Biaxial strain in the (010) plane needed for Ni2SiGe (Pmc2_1) to reach a target mean nearest-neighbour distance

The objective was a mean nearest-neighbour distance of 2.3037 Å (tolerance 0.0007 Å) for Ni2SiGe (Pmc2_1), adjusted through the biaxial strain in the (010) plane. Runs were done in SIESTA with PBEsol. The calculations could be set up at -1, -0.5, 0, +0.5 and +1 % and at no other settings.

Run one was done at -1 % and gave 2.2925 Å. Because stretching a crystal usually moves its atoms apart, and because the value so far was too low, the search continued with -0.5 %. This run gave 2.2962 Å. A linear estimate from the last two results put the target at about +0.51 %. The run was made at +0.5 %, the closest setting, and gave 2.3037 Å. The result met the target of 2.3037 Å within the tolerance, so no further runs were made.